### Finding the pressure that gives Pd2Si (P6_3/mmc) a chosen lattice parameter c

The task is to find the pressure at which Pd2Si (P6_3/mmc) has a lattice parameter c of 5.540 Å, within 0.006 Å. Calculations with r2SCAN, run in VASP, provide the answer. The available runs cover 0, 1.5, 3, 4.5 and 6 GPa and nothing in between.

The search opens at 0 GPa, where the result is 5.659 Å. The value so far is too high. Since pressure usually shortens the lattice parameters, the next setting to try is 3 GPa, which gives 5.595 Å. A linear estimate based on the last two runs lands at about 5.6 GPa, so the next run uses 6 GPa, the nearest available setting. It gives 5.538 Å. With the target reached within the tolerance, no further runs are needed. In total the search took three runs.